## Matching a required density within a set of crystals of two elements

Here is a search problem. Which of these 11 crystals of two elements has a density of 6.33 g/cm³ to within 0.20 g/cm³? We answer it with VASP 6.6.1 at the PBE level, one candidate after another.

The candidates and their known mean atomic mass are as follows.

| candidate | structure | mean atomic mass (u) |
|---|---|---|
| B5Bi3 | Im-3m | 85.12 |
| BiSe4 | I4/mmm | 104.97 |
| Be4Se | P-4m2 | 23.00 |
| Ba4Ru | P-43m | 130.08 |
| Nb5N | P6/mmm | 79.76 |
| Na4Ca3 | Pm-3m | 30.31 |
| Al4Ni | P6/mmm | 33.32 |
| HfTe4 | Pm-3m | 137.78 |
| As2I3 | P-3m1 | 106.11 |
| LiBr | wurtzite | 43.42 |
| VGe3 | Fm-3m | 67.21 |

Earlier results for crystals of two elements show that those with a higher mean atomic mass mostly have a higher density. We use this to guide the choice. We start with As2I3, which gives 5.01 g/cm³. Being below the target, the result points to a higher mean atomic mass. For Ba4Ru (mean atomic mass 130.08 u), the calculation gave 3.98 g/cm³. Contrary to what we expected, Ba4Ru is further from the target. Clearly, more than the mean atomic mass matters. Since the result is too low, HfTe4 comes next. Its mean atomic mass of 137.78 u is higher. The calculation gives 6.39 g/cm³. This crystal meets the target, and we have found it after three runs.